### Tuning the lattice parameter c of La2InAgSb4 (P-4m2) by pressure

Question: at which pressure does the lattice parameter c of La2InAgSb4 (P-4m2) reach 10.62 Å, within 0.03 Å? Calculations with PET-MAD-S 1.6 in UPET are used to answer it. Only the following settings can be checked: 0, 1.5, 3 and 6 GPa.

The first run, at 0 GPa, gives 11.27 Å. The value so far is too high. Since pressure usually shortens the lattice parameters, the next run moves to 1.5 GPa, which gives 11.12 Å. From the last two points, a linear estimate places the target at about 6.5 GPa. The run at 6 GPa, the closest setting, returns 10.61 Å. Since this is within tolerance, the search ends after three runs.

All runs described above are listed below in the order they were made.

```
pressure (GPa)	c (Å)
0	11.27
1.5	11.12
6	10.61
```